The task is to find the biaxial strain in the (001) plane at which LaCo2B2 (I4/mmm) has a density of 6.938 g/cm³, to within 0.009 g/cm³. I use SevenNet-0 in SevenNet for the runs. Only the following settings can be used for a run: -0.8, 0, +0.8 and +1.6 %.

At 0 %, the first calculation yields 6.990 g/cm³. At this point the result was too high. It is known that stretching a crystal usually lowers its density, so the next run used +1.6 % and gave 6.875 g/cm³.

A linear estimate from the last two runs puts the target near +0.72 %, so I run at +0.8 %, the closest setting available. It gives 6.932 g/cm³. The search is complete after three runs, as the result falls within the tolerance.